The mean nearest-neighbour distance of LaRhGe3 (I4mm) as a function of biaxial strain in the (001) plane

The task is to find the biaxial strain in the (001) plane that brings the mean nearest-neighbour distance of LaRhGe3 (I4mm) to 2.5554 Å within 0.0010 Å. To this end, calculations were performed with PET-OMAD-S in UPET. The available settings are limited to -1, 0, +1 and +2 %, and calculations at intermediate values are not possible.

The initial run was made at 0 % and produced 2.5647 Å. Because stretching a crystal usually moves its atoms apart, a value that is too high indicates which side of the range to pursue. The run at -1 % was chosen on that basis and yields 2.5551 Å. The search is therefore complete, having required two runs in total.